The question is which of 12 crystals that contain sulfur has a density of 5.0 g/cm³, within 0.2 g/cm³. The density is calculated for one candidate at a time with MACE-MPA-0 in MACE.

Each candidate's mean atomic mass is already available and appears in the table below.

\begin{tabular}{lrr}
\hline
candidate & structure & mean atomic mass (u) \\
\hline
NaInCuS3 & Imm2 & 49.59 \\
RbPt2S3 & R-3m & 95.30 \\
Ta3S2 & Aem2 & 121.39 \\
CuAg2AsS4 & Aem2 & 60.31 \\
Cd2PbS3 & Imm2 & 88.03 \\
CaSO3 & Pnma & 24.03 \\
TaSbS5 & I4mm & 66.14 \\
GaAuS2 & R-3m & 82.70 \\
Ta5NbFe2S12 & P321 & 74.70 \\
Mg2ZnHgSe2S2 & Amm2 & 67.08 \\
HfSnS4 & Imma & 70.91 \\
Mn3S4 & Fd-3m & 41.86 \\
\hline
\end{tabular}

For crystals that contain sulfur, those whose mean atomic mass is higher have mostly had a density that is higher as well, according to earlier results. That guides which candidate comes next.

The first candidate is Ta3S2, and its density comes out as 11.0 g/cm³. Since the value is too high, a lower mean atomic mass is needed. NaInCuS3 has 49.59 u and gives 4.0 g/cm³. The last two results, on a straight line, call for a mean atomic mass near 59.85 u. CuAg2AsS4 comes closest with 60.31 u and gives 4.7 g/cm³. A linear estimate from the last two results gives a mean atomic mass of about 64.90 u. The closest remaining candidate is TaSbS5 (66.14 u). Its result is 3.1 g/cm³. The result for TaSbS5 moved away from the target, against the rule of thumb, so mean atomic mass is not all that matters. The search continues. Since the value is too low, a higher mean atomic mass is needed. Cd2PbS3 has 88.03 u and gives 5.0 g/cm³. That matches the target of 5.0 g/cm³, and the search stops after five runs.